**The biaxial strain in the (0001) plane required for a chosen maximum atomic spin moment in FeMoSn (P6_3/mmc)**

We wish to determine the biaxial strain in the (0001) plane for which FeMoSn (P6_3/mmc) has a maximum atomic spin moment of 2.62 μB, allowing a tolerance of 0.01 μB. Each trial is a calculation with SCAN, carried out in VASP. The structures on which these results rest had been relaxed with PBEsol beforehand. Runs may be carried out at -3, -2, -1 and 0 %, and at no other settings.

We begin at 0 %, which yields 2.65 μB. The first run was made at the extreme setting, and the value obtained is too high. Only settings on one side remain, so -2 % is taken next. It gives 2.58 μB.

A straight line through the last two runs reaches the target at about -0.9 %. The nearest available setting is -1 %, which gives 2.62 μB. The result is within the tolerance, so the target of 2.62 μB is met and no further runs are needed.

The runs described above are collected in the following table, in the order in which they were carried out.

```
strain (%),max. spin moment of an atom (μB)
0,2.65
-2,2.58
-1,2.62
```